**The volume per atom of Zr2HfAl3Ni3 (Amm2) as a function of the biaxial strain in the (001) plane**

Calculations with PBE in VASP 6.6.1 are used to find a biaxial strain in the (001) plane for Zr2HfAl3Ni3 (Amm2). At that setting, the volume per atom should equal 16.196 Å³ within 0.040 Å³. Calculations are available only at the following settings: 0, +1.5, +3 and +4.5 %.

A first calculation at +3 % yields 16.471 Å³. So far the result is too high. It is known that stretching a crystal usually gives it more volume. The search therefore moves to 0 %. The value there is 15.956 Å³. On a linear estimate, the target lies at about +1.4 %. The nearest setting we can use is +1.5 %. There the value is 16.209 Å³. This lies within the tolerance of the target, so the search ends.